Which share of Ge replaced by C gives Si4Ge5Sn (Cm) a lattice parameter c of 9.8433 Å, within 0.1000 Å? Runs with PET-OMAD-S in UPET are carried out until this is settled. Only the settings 0, 20, 60, 80 and 100 % can be used in the calculations.

The first run, at 100 %, gives 7.7875 Å. An extreme setting was tried first. Its result falls short of the target, which leaves settings on one side only. Next: 80 %, with 8.1771 Å. The result approached the target but did not reach it. The next run, at 20 %, gives 9.3569 Å. The direction is correct, yet the step was too small. We proceed to 0 % and obtain 9.7810 Å. This result lies within the tolerance of the target, and the search ends here.